Goal: find the pressure at which the mean nearest-neighbour distance of Au (fcc) reaches 2.8708 Å, within 0.0030 Å. Calculated with PBEsol in VASP. Settings are limited to 0, 3, 6 and 12 GPa. Other values cannot be run.

At 0 GPa the value is 2.8863 Å. 3 GPa is next, because pressure usually brings the atoms closer together and the value so far is too high. It gives 2.8707 Å.

This meets the target of 2.8708 Å. Done after two runs. Interpolation puts exactly 2.8708 Å at roughly 2.98 GPa.